## Finding the biaxial strain in the (001) plane that gives W4Se7S (Cm) a target effective hole mass

Target: an effective hole mass of 0.636 mₑ for W4Se7S (Cm), within 0.008 mₑ. The biaxial strain in the (001) plane is varied in GFN1-xTB runs with tblite. Runs are possible only at -3, -2, -1 and 0 %.

First run at 0 %: 0.791 mₑ.

Because the first run already sits at the end of the available range and its result is too high, the search continues on the one remaining side with −2 %, which yields 0.772 mₑ.

Right direction, not far enough. Next is −3 %, which gives 0.638 mₑ.

That is close enough to the target of 0.636 mₑ, and the search stops after three runs.